## Searching among crystals that contain ruthenium for a chosen density

We want a crystal with a density of 9.8 g/cm³, to within 0.2 g/cm³, from a list of 11 crystals that contain ruthenium. The calculations, with MACE-MPA-0 in MACE, go one candidate at a time.

The following table shows the mean atomic mass of each candidate, a property available before the search begins.

| candidate | structure | mean atomic mass (u) |
|---|---|---|
| NdRuO3 | cubic perovskite | 58.7 |
| CoRu | P3m1 | 80.0 |
| Ba3NaRu2O9 | P6_3/mmc | 52.1 |
| NiPtRuSi6 | Imm2 | 58.2 |
| Co3RuSi8 | Pm-3m | 41.9 |
| La3Al2RuO9 | Cmmm | 47.7 |
| KLaRu2O6 | Imm2 | 47.6 |
| Co2IrRuSi8 | Cmmm | 53.0 |
| Ti3Ta2Ru5 | P2/m | 101.1 |
| Ba2HfRuO6 | Fm-3m | 65.0 |
| TaNb2Ru9 | P-3m1 | 106.4 |

The choice of candidates is guided by what earlier results show for crystals that contain ruthenium: a higher mean atomic mass usually comes with a higher density.

The calculation for TaNb2Ru9, the first candidate, gives 11.7 g/cm³. To bring the value down toward the target, we take CoRu, with a lower mean atomic mass of 80.0 u. Its result is 10.5 g/cm³. A straight line through the last two results puts the target at a mean atomic mass of about 64.6 u. Of the candidates left, Ba2HfRuO6 comes nearest (65.0 u), and it gives 7.7 g/cm³. That is where the search ends without a match. Judging by the results so far and the rule that guided the search, the crystal we are after should have a mean atomic mass between 65.0 u and 80.0 u, yet none of the candidates not yet tried falls in that range. The closest result, 10.5 g/cm³, came from CoRu.